Calculations with G0W0@PBE, carried out in VASP, are used to find the biaxial strain in the (0001) plane that brings the band gap of GaP (R-3m) to 1.37 eV, within 0.02 eV. Relaxed structures served as input, obtained beforehand with PBEsol. Of all possible settings, only -1.5, -0.75, 0, +0.75 and +1.5 % are covered by calculations.

Starting at 0 % yields 1.28 eV. Since one run cannot show the direction, a second is made at +0.75 % after this low value. It returns 1.36 eV. At +0.75 %, with 1.36 eV, the target of 1.37 eV is met. The search took two runs.